## Crystals of two elements: a search by Fermi velocity

Which of 11 crystals of two elements has a Fermi velocity of 8.85 ×10⁵ m/s, within 0.20 ×10⁵ m/s? I calculate the Fermi velocity with PBE in VASP, one candidate at a time. I took crystal structures that had already been relaxed with r2SCAN. The following table gives the known mean atomic mass of every candidate.

| candidate | mean atomic mass (u) |
|---|---|
| CsO2 (I4/mmm) | 55.0 |
| CaAg3 (I4/mmm) | 90.9 |
| TaC (rock salt) | 96.5 |
| AlRu3 (Immm) | 82.5 |
| CaAu3 (I4/mmm) | 157.7 |
| LaAu (Cmcm) | 167.9 |
| NbPd3 (I4/mmm) | 103.0 |
| AlMo3 (Immm) | 78.7 |
| Nb3Al (Immm) | 76.4 |
| AuO2 (fluorite) | 76.3 |
| CaMg3 (Fm-3m) | 28.2 |

Earlier results for crystals of two elements show that those with a higher mean atomic mass mostly have a higher Fermi velocity. I use this to choose the next candidate.

My first calculation is for TaC, which gives 9.53 ×10⁵ m/s. The result is above the target. I therefore choose AlRu3, with a lower mean atomic mass of 82.5 u, and get 3.17 ×10⁵ m/s. The last two results, joined by a straight line, point to a mean atomic mass of about 95.0 u. I pick CaAg3, the nearest remaining candidate with 90.9 u, which gives 8.83 ×10⁵ m/s. That fits 8.85 ×10⁵ m/s within the tolerance, and the search ends after three runs.